Task: find the thickness of a film with (101) faces at which BaSrH4 (P4/mmm) has a band gap of 1.976 eV ± 0.060 eV, using PBE in GPAW. You can run the calculation at 3.5, 7.1, 10.6 and 14.1 Å, but at no other setting.

The run at 10.6 Å comes first and returns 1.467 eV. The result is below the target, and the direction to move is not yet known. A run at 7.1 Å gives 1.952 eV. That meets the target 1.976 eV within the tolerance. Search complete after two runs.